This entry searches 11 crystals of space group R3m for one whose minimum direct gap is 2.49 eV to within 0.10 eV. Candidates are calculated one after another with PBE, using FLEUR. All structures were first relaxed with LDA, and the properties were then calculated on those geometries.

The following table lists the candidates with the mean atomic mass of each, taken as known.

| candidate | mean atomic mass (u) |
|---|---|
| Cd2SeS | 84 |
| Zn2SeS | 60 |
| ZrSnPb2O6 | 72 |
| AlCuSeS | 50 |
| GaAlN2 | 31 |
| ScNbCo2Bi2 | 112 |
| Al2AsP | 40 |
| BaTiO3 | 47 |
| GeSe | 76 |
| ZnCdSe2 | 84 |
| MgHgS2 | 72 |

Earlier results for crystals of space group R3m show that those with a higher mean atomic mass mostly have a smaller minimum direct gap, and this guides the choice of candidates. The crystal Cd2SeS comes first, and its minimum direct gap turns out to be 0.79 eV. The value is too low, which points to a lower mean atomic mass. The next choice, BaTiO3 at 47 u, yields 2.44 eV. The value is close enough to the target of 2.49 eV, so the search ends with this crystal.